**Finding the share of Se replaced by S that gives Pb2TeSe (Pmmm) a chosen lattice parameter a**

Here the share of Se replaced by S serves as the setting to be tuned. The goal is a lattice parameter a of 4.4055 Å for Pb2TeSe (Pmmm), within 0.0040 Å, as calculated with r2SCAN+rVV10 in the unnamed plane-wave code. Each calculation must use one of the settings 0, 33.3, 66.7 and 100 %. Settings outside this list are not available.

A first calculation is made at 100 %. It yields 4.3727 Å.
The first run was made at an extreme setting. Its result was too low. This left only the settings on one side as candidates. The next choice was 66.7 %, which gave 4.4042 Å.
At 66.7 %, the value 4.4042 Å lies within the tolerance. The search ends after two runs.